The biaxial strain in the (001) plane required for the density of TaNb2CN2 (Imm2) to reach 10.654 g/cm³, within a tolerance of 0.030 g/cm³, is located by a series of PBEsol runs in VASP. Only the settings -3, -1.5, 0, +1.5 and +3 % were accessible to the calculations.

At −3 %, a value of 10.815 g/cm³ is obtained. The current value was too high. Given that stretching a crystal usually lowers its density, a run at 0 % was carried out, and 10.498 g/cm³ was found.

A straight line through the last two runs reaches the target at about −1.5 %. The nearest available setting, −1.5 %, gives 10.654 g/cm³. The result falls within the tolerance, and the search was terminated at this point.